r2SCAN-L calculations in VASP 6.6.1 locate the strain along [110] under uniaxial stress that gives Rh (fcc) a volume per atom of 14.17 Å³, within 0.01 Å³. We can run calculations only at -1, 0, +1 and +2 %.

Starting at 0 %, the result is 14.03 Å³.

The current result is too low, and stretching a crystal usually gives it more volume. The search therefore tries +2 % next and obtains 14.17 Å³. That meets the target of 14.17 Å³ within the tolerance, and the search stops.